**Going through crystals of space group P4/mmm to match a formation energy**

Here we have 11 crystals of space group P4/mmm, and we want the one whose formation energy is -0.4720 eV/atom, give or take 0.0400 eV/atom. The formation energy of each candidate gets calculated with PBE+D3 in CP2K 2026.2, one after the other.

Earlier calculations have the volume per atom for all the candidates, listed below.

| candidate | volume per atom (Å³) |
|---|---|
| K3HI2 | 43.0 |
| GaAlSb2 | 23.9 |
| MgCuPI | 21.0 |
| NaAgO | 14.8 |
| Na3HI2 | 31.9 |
| Rb3HI2 | 49.5 |
| Zn4P2S | 17.7 |
| Ca2AgGe | 24.0 |
| Li4PbSe2I2 | 27.4 |
| Li5PH2 | 13.1 |
| NaLaSbI | 33.8 |

We can lean on earlier results here. For crystals of space group P4/mmm, a larger volume per atom mostly comes with a lower formation energy.

1. First up is Rb3HI2, at -1.1539 eV/atom.
2. The result lies below the target. The next candidate therefore has a smaller volume per atom, namely NaLaSbI at 33.8 Å³, and gives -1.3126 eV/atom.
3. So NaLaSbI is a step the wrong way, which tells us there's more to this than the volume per atom. Since that is too low, we choose NaAgO, with a smaller volume per atom of 14.8 Å³, and obtain -0.5819 eV/atom.
4. This undershoots. The search turns to Li5PH2, whose volume per atom is smaller at 13.1 Å³. The result is -0.4796 eV/atom.

That matches -0.4720 eV/atom, so the search ends here after four runs.